**A target minimum direct gap among crystals that contain gallium**

I look for a minimum direct gap of 2.2 eV, within 0.1 eV, among 10 crystals that contain gallium. The calculations are done with TASK in GPAW, one crystal at a time. I should add that the structures themselves were relaxed earlier with PBEsol, not with the method used for these values.

The following table gives the mean atomic mass of the candidates, which is known beforehand.

| candidate | mean atomic mass (u) |
|---|---|
| GaInAs2 (P-4m2) | 83.60 |
| Ga3SbP2 (I-4m2) | 65.48 |
| GaAlP2 (P3m1) | 39.66 |
| GaP (zinc blende) | 50.35 |
| GaAlAs2 (P3m1) | 61.64 |
| GaInSb2 (P-4m2) | 107.02 |
| GaAlN2 (P3m1) | 31.18 |
| GaIn2P3 (I-4m2) | 65.38 |
| AlGaAsP (Pmm2) | 50.65 |
| AlGa3O6 (Cm) | 33.21 |

For crystals that contain gallium, I know from earlier results that the minimum direct gap mostly falls as the mean atomic mass rises. Where I need a smaller minimum direct gap, I pick a candidate whose mean atomic mass is higher. To begin, I calculate GaInSb2 and obtain a minimum direct gap of 0.5 eV. Since the value lies below the target, I choose a crystal with a lower mean atomic mass. This is GaInAs2 (83.60 u), which gives 0.9 eV. The value falls short, so I look for a lower mean atomic mass and pick GaAlAs2, at 61.64 u. Its result is 1.8 eV. Drawing a straight line through the two latest points, I expect the target at a mean atomic mass of about 51.88 u. I take AlGaAsP, at 50.65 u, the nearest one left, and obtain 2.4 eV. I was aiming for 2.2 eV. By the guiding rule and what I have computed, the mean atomic mass of the crystal I am after should lie between 50.65 u and 61.64 u. None of the remaining candidates sits in that interval, so I end the search. The closest was AlGaAsP, at 2.4 eV.